The task is to find which of 13 crystals that contain silicon has a density of 10.29 g/cm³, within 0.20 g/cm³. The density is calculated for one candidate at a time with PBE in VASP. Known values of the mean atomic mass for all candidates are given in the following table.

| candidate | structure | mean atomic mass (u) |
|---|---|---|
| SiB6 | Pm-3m | 13 |
| SiPbAs | P4/nmm | 103 |
| Hf3Si2F | I4/mmm | 102 |
| Si2S3 | R-3m | 30 |
| Si3S | I4/mmm | 29 |
| SiC | Pbam | 20 |
| Si2N | C222 | 23 |
| CaZnAl5Si9 | P1 | 31 |
| Si4C3 | P6_3/m | 21 |
| Si2Ge | I4_1/amd | 43 |
| TiNi3Si4 | Pm | 42 |
| TaSi | P-3m1 | 105 |
| Mg2Si3N | P4/mmm | 24 |

Among crystals that contain silicon, a higher mean atomic mass has mostly been found together with a higher density in earlier results. This trend is used to select candidates.

The first candidate is SiPbAs. Its density comes out as 7.35 g/cm³. The result falls short of the target. The next candidate has a higher mean atomic mass: TaSi (105 u), which gives 10.16 g/cm³. This crystal is the one sought, and the search ends.